The task here is to find the strain along [001] under uniaxial stress that brings the band gap of LaAlO3 (cubic perovskite) to 4.94 eV, with a tolerance of 0.02 eV. The answer comes from calculations with HSE06@PBE using GPAW. The crystal structures were relaxed beforehand with PBEsol, a different method from the one used for these values. Calculations are available only at the following settings: -3, -2, -1 and 0 %.

We start at 0 % and obtain 5.17 eV. Since the first run already sat at one end of the range of settings and its value was too high, the remaining candidates all lie on one side of it. Of these, -1 % comes next, and it gives 5.06 eV.

From a straight line through the two most recent results, the target lies at about -2.1 %. So the next run is at -2 %, the nearest available setting. It gives 4.94 eV. With this, the target of 4.94 eV is met within the tolerance, and the search is complete.